We search 14 crystals that contain zinc for a band gap of 0.73 eV, within 0.10 eV, calculating one candidate at a time with PBE in Quantum ESPRESSO. All calculations start from structures relaxed with PBEsol. The known mean atomic mass of the candidates is as follows.

```
candidate,structure,mean atomic mass (u)
Zn3AlInO6,R3m,39.45
Zn8SeS7,P3m1,51.65
Zn2SiO4,spinel,31.83
MgZnSe2,Cm,61.91
Ba2ZnTeO6,Fm-3m,56.36
ZnFeO2,C2/m,38.31
CaZn2As2,P-3m1,64.14
Zn3GaNi3Sb,Amm2,70.46
ZnCd5Te6,R3,116.09
V3Zn,Pmm2,54.55
Zn2GaAgS4,Pmn2_1,54.57
ZnAu3,Cu3Au type,164.07
Li2ZnCdF6,R3,30.57
ZnS,wurtzite,48.72
```

The choice is guided by earlier results for crystals that contain zinc, in which a higher mean atomic mass mostly coincides with a smaller band gap.

We start with Zn3AlInO6, which gives 1.41 eV.

The result exceeds the target. The next candidate therefore has a higher mean atomic mass: MgZnSe2 (61.91 u), which gives 1.87 eV.

Contrary to the rule of thumb, MgZnSe2 lies further from the target. The mean atomic mass alone does not decide the result, and the search goes on. Being above the target, this calls for a higher mean atomic mass. ZnCd5Te6, at 116.09 u, gives 0.83 eV.

This result lies within the tolerance, so this crystal is the one looked for.